Using GFN1-xTB in tblite 0.8.0, we searched for the biaxial strain in its plane at which the band gap of BN (single layer) came to 4.030 eV, within 0.009 eV. For this question, the available settings were 0, +0.75, +1.5 and +2.25 %, and each run used one of these values.

The search began at 0 %, with a result of 4.208 eV. Since the first run had been at the end of the available settings and its value was too high, the remaining candidates all lay on one side. Running +1.5 % next gave 4.087 eV. From a straight line through the two most recent runs, the target lay at about +2.21 %. The next run was made at +2.25 %, the nearest available setting, and gave 4.028 eV. As this was close enough to 4.030 eV, the search was finished.

The table below gives every run that was made, in the order in which it was done.

```json
[
  {"strain (%)": 0, "band gap (eV)": 4.208},
  {"strain (%)": 1.5, "band gap (eV)": 4.087},
  {"strain (%)": 2.25, "band gap (eV)": 4.028}
]
```